This search covers 10 crystals of space group Pnma. It looks for a maximum atomic spin moment of 7.0 μB, within 0.1 μB. Each run is a PBE+U calculation in VASP for a single candidate.

The following table gives the volume per atom of the candidates. These values come from earlier calculations.

```
candidate  volume per atom (Å³)
EuMnAl2Ga                  19.8
Mn2TlO4                    13.6
BaScMnO4                   17.7
FePbBO4                    13.2
EuNi4Si2                   14.2
FeCuAsO4                   12.5
LiYMnO4                    13.0
Eu2YCo                     30.7
Rb2Fe2O3                   22.1
Gd2In3Ru2                  22.4
```

The choice of candidates relies on earlier results for crystals of space group Pnma. There, the maximum atomic spin moment mostly rises with the volume per atom. Those with a larger volume per atom mostly have a larger maximum atomic spin moment.

FeCuAsO4 is calculated first. It gives 3.8 μB.

Too low. The next pick is Gd2In3Ru2, whose volume per atom is larger, at 22.4 Å³. It gives 7.0 μB.

The tolerance is met. This crystal is the result of the search.